Tuning the strain normal to the plane of Ta2N (P-31m) by biaxial strain in the (0001) plane

This study addressed the biaxial strain in the (0001) plane required for a strain normal to the plane of -1.2 % in Ta2N (P-31m), within 0.1 %. The strain normal to the plane was calculated with r2SCAN using VASP 6.6.1. Only the settings -1.5, -0.75, +0.75 and +1.5 % were available for the calculations.

We started at -0.75 % and obtained 0.7 %.

The value obtained so far was too high. Since a crystal that is stretched in a plane usually gets thinner across it, the search moved to +1.5 %, which gave -1.2 %.

The result was accordingly accepted as matching the target of -1.2 %, and the search was stopped.